# Matching a given volume per atom among crystals that contain aluminium

Calculations with r2SCAN in VASP are used to identify, among 14 crystals that contain aluminium, a crystal with a volume per atom of 21.7 Å³, within 0.6 Å³. Candidates are taken one at a time. The following table gives the known mean atomic mass of every candidate.

```
candidate           mean atomic mass (u)
Sc3Al (Cu3Au type)                    40
AlAs (zinc blende)                    51
TiAl (WC type)                        37
AlCu2 (fluorite)                      51
ScAl3 (Cu3Au type)                    31
Sc2Al (Immm)                          39
AlN (CsCl type)                       20
Al2Cu (I4/mcm)                        39
Al3Ir (Cu3Au type)                    68
GaAlN2 (P3m1)                         31
GaAlAs2 (P-4m2)                       62
GaAlN2 (R-3m)                         31
Al2CdAu4 (I-4)                       136
Al2O3 (R-3)                           20
```

In selecting candidates, use was made of the observation that crystals that contain aluminium with a higher mean atomic mass mostly have a larger volume per atom, according to earlier results.

The search begins with Al3Ir, which gives 14.2 Å³.

This result is too low, so a crystal with a higher mean atomic mass is taken next: Al2CdAu4, with 136 u. It gives 21.7 Å³.

As the result lies within the tolerance, the search ended with this crystal.